## Minimum direct gap of CO2 (Pbcn) as a function of pressure

Target: minimum direct gap of CO2 (Pbcn) equal to 8.37 eV ± 0.01 eV, varying the pressure. Method: B1WC, run in VASP. Structures: relaxed with HSE06+D3 prior to these calculations. Runs can be performed at 0, 2, 4 and 8 GPa, and at no other setting.

A first calculation at 2 GPa returns 8.33 eV. Result below target, direction unknown. Second run at 8 GPa: 8.50 eV.

The linear estimate based on the last two runs is 3.4 GPa. At 4 GPa, the nearest setting available, the result is 8.37 eV. With this result the target of 8.37 eV is reached within the tolerance, and the search stops.